One of 11 sheets that contain sulfur with an electron affinity of 3.6 eV, within a tolerance of 0.1 eV, is sought. The candidates are calculated in turn with LDA, using Quantum ESPRESSO. The structures used here had previously been relaxed with PBE+D3(BJ). Values of the band gap are available from earlier calculations for all candidates and are summarised in the following table.

| candidate | form | band gap (eV) |
|---|---|---|
| MoS2 | single layer | 1.8 |
| MgAl2S4 | 2 layers | 1.9 |
| HfSeS | 3 layers | 0.5 |
| Sb2S2O | single layer | 0.3 |
| In4Te2SeS | 2 layers | 0.8 |
| HfTiS4 | 3 layers | 0.2 |
| ZrS2 | 5 layers | 0.7 |
| HfPtS4 | 3 layers | 0.7 |
| InS | 4 layers | 0.9 |
| PtSnSe2S2 | 2 layers | 0.4 |
| WS2 | 3 layers | 1.1 |

For sheets that contain sulfur, a larger band gap has mostly been found to go with a smaller electron affinity in earlier results, and the choice of the next candidate is guided accordingly.

1. The calculation is first performed for In4Te2SeS, yielding an electron affinity of 4.8 eV.
2. A crystal with a larger band gap is needed because the last value is too high. The choice falls on MoS2 (band gap 1.8 eV), which gives 4.4 eV.
3. The value is too high. The next candidate is therefore MgAl2S4, whose band gap is larger, at 1.9 eV, and for which 3.6 eV is obtained.

This crystal meets the target of 3.6 eV within the tolerance and is thus the one that was sought. The search required three runs.